# Picking out one of the crystals that contain indium with a given elastic constant C12

We have 12 crystals that contain indium and want the one whose elastic constant C12 is 139 GPa, within 4 GPa. Each candidate gets its own SevenNet-l3i5 calculation in SevenNet, one after another. From earlier calculations we already know the formation energy of each candidate, which is listed here:

| candidate | structure | formation energy (eV/atom) |
|---|---|---|
| AlGaInAs3 | P3m1 | -0.34 |
| InCuSe2 | R-3m | -0.27 |
| In3CuAu2 | P-3m1 | -0.17 |
| La3InO | Pm-3m | -1.46 |
| ZnIn2SiO6 | R-3 | -1.75 |
| RbIn6Ag4 | P-6m2 | -0.09 |
| AlGa2InO6 | P-3m1 | -1.97 |
| GaInN2 | P3m1 | -0.16 |
| AlGa4InN6 | P3m1 | -0.52 |
| GaInAsN | P3m1 | -0.07 |
| AlGaIn2S6 | P-6m2 | -0.59 |
| Na2InPb | F-43m | -0.16 |

Earlier results for crystals that contain indium show that a higher formation energy mostly goes with a lower elastic constant C12, and we use that to pick the next candidate. Our first pick is In3CuAu2. It comes out at 63 GPa. Since that is too low, La3InO, with a lower formation energy of -1.46 eV/atom, is next. Result: 51 GPa. The rule of thumb let us down with La3InO, whose result moved away from the target. The formation energy is only part of the picture, and we continue. We're below the target, so we pick AlGa2InO6, whose formation energy of -1.97 eV/atom is lower. That gives 185 GPa. Following a straight line through the last two results lands at a formation energy near -1.79 eV/atom. ZnIn2SiO6, at -1.75 eV/atom, is the nearest remaining match, and it gives 137 GPa. So the search stops here, since this crystal is the one we were after, found after four runs.